We look for a Young's modulus of 85 GPa, within 8 GPa, among 14 crystals of space group Imm2 that contain phosphorus, calculating one candidate at a time with PET-OMAD-S in UPET. From earlier calculations we already know the formation energy for each candidate:

| candidate | formation energy (eV/atom) |
|---|---|
| Ga3As2P | -0.34 |
| TiWAsP | -0.72 |
| NbAs2PI2 | -0.11 |
| Ta2AsP | -0.81 |
| AlGaInP3 | -0.38 |
| B3PN2 | -0.63 |
| GaIn4Sb3P2 | -0.12 |
| Al3AsP2 | -0.52 |
| In5P3N2 | -0.03 |
| Al3As2P | -0.47 |
| In3SbAsP | -0.13 |
| In3As2P | -0.20 |
| Ga2InAs2P | -0.29 |
| Ga4InP5 | -0.35 |

We can use a trend from earlier results: in crystals of space group Imm2 that contain phosphorus, a higher formation energy usually comes with a lower Young's modulus.

The first candidate is Ga3As2P, with a Young's modulus of 99 GPa. This lies above the target. A crystal with a higher formation energy comes next, namely Ga2InAs2P (-0.29 eV/atom), and the result is 83 GPa. That matches 85 GPa closely enough, and we have found our crystal.